# Finding the pressure that gives LaY (WC type) a chosen density of states near the Fermi level

The task is to find the pressure that brings the density of states near the Fermi level of LaY (WC type) to 1.28 states/eV per atom, within 0.02 states/eV per atom. Each run is an LDA calculation in Quantum ESPRESSO. Runs are available only at 0, 2, 4 and 8 GPa.

We begin at 0 GPa. The result is 1.65 states/eV per atom.

The first run used an extreme setting. Its value is too high. Only settings on one side remain. The next run uses 4 GPa. It gives 1.45 states/eV per atom.

By a linear estimate, the target lies at about 7.4 GPa. The nearest setting available is 8 GPa, which yields 1.29 states/eV per atom.

The target was 1.28 states/eV per atom. This result lies within the tolerance, so we stop after three runs.